### Tuning the minimum direct gap of YSc3B2N6 (Cm) by biaxial strain in the (100) plane

For YSc3B2N6 (Cm), the question was at which biaxial strain in the (100) plane its minimum direct gap would equal 2.11 eV, to within 0.01 eV. Runs with LDA in CP2K were made to answer it. Prior to these calculations, PBEsol had been used to relax the crystal structures. Runs could be performed only at -3, -2, -1 and 0 %.

A first run was made at -3 % and gave 2.07 eV. Since the first run was at the limit of the range and gave too low a value, every remaining candidate lay on one side of it. The following run used -1 % and returned 2.17 eV. A linear estimate from the last two runs put the target at about -2.2 %, so the next run was made at the nearest available setting, -2 %. It gave 2.13 eV. No setting met the tolerance. The neighbouring settings -3 % and -2 % bracketed the target of 2.11 eV, and the nearer result came from -2 %, at 2.13 eV. Linear interpolation between them placed the target at about -2.3 %.